This search finds the share of Ge replaced by Si that gives Ge (diamond) a Debye temperature of 337.08 K, within 7.00 K. Each run is a PET-OMAD-S calculation in UPET 0.3.1. Calculations are available only at 0, 12.5, 50, 87.5 and 100 %.

The first run, at 50 %, gives 409.78 K. This is too high, and a single run does not show which way to go. A second run at 100 % gives 568.76 K.

By a linear estimate the target lies at about 27 %. The run at 12.5 %, the nearest setting, gives 335.73 K. The result lies close enough to 337.08 K, within the tolerance, and the search is complete.